## Step by step: choosing the biaxial strain in the (001) plane for a wanted volume per atom in Ge4TeSe2S (Pm)

Our goal was a volume per atom of 25.01 Å³, within 0.06 Å³, for Ge4TeSe2S (Pm). The question was which biaxial strain in the (001) plane gave this, and we found out by calculation with rev-vdW-DF2 in VASP. We could only run calculations at -1, 0, +1 and +2 %, so we limited the search to these settings.

As a starting point we chose 0 %. The result was 24.27 Å³. At this point the value was too low. We knew that stretching a crystal usually gives it more volume, so we chose +1 % as the next setting, on the side that this pointed to. It gave 24.65 Å³.

We drew a straight line through the last two results. It crossed the target at about +1.9 %, so we ran the nearest available setting, +2 %, and got 25.02 Å³. That was close enough, and the search ended here.

The table below lists all the runs described above, in the order in which they were made.

| strain (%) | volume per atom (Å³) |
|---|---|
| 0 | 24.27 |
| 1 | 24.65 |
| 2 | 25.02 |